The target is a volume per atom of 12.406 Å³ for Ti8CN3 (C222), within 0.030 Å³. We calculate with GFN1-xTB in tblite to locate the biaxial strain in the (001) plane that gives it. Runs are available at 0, +1.2, +2.4 and +3.6 % and at no other setting.

A first calculation at 0 % gives 12.356 Å³. It is known that stretching a crystal usually gives it more volume. As the present result is too low, the search continues with +2.4 % and finds 12.641 Å³. With the target between the values at 0 % and +2.4 %, we try +1.2 %, between the two, and get 12.495 Å³. Settings 0 % and +1.2 % are neighbours, and their results enclose the target of 12.406 Å³. Neither result lies within the tolerance, so the search stops without a match. The nearest result belongs to 0 % (12.356 Å³), and a straight line between the two reaches 12.406 Å³ at roughly +0.4 %.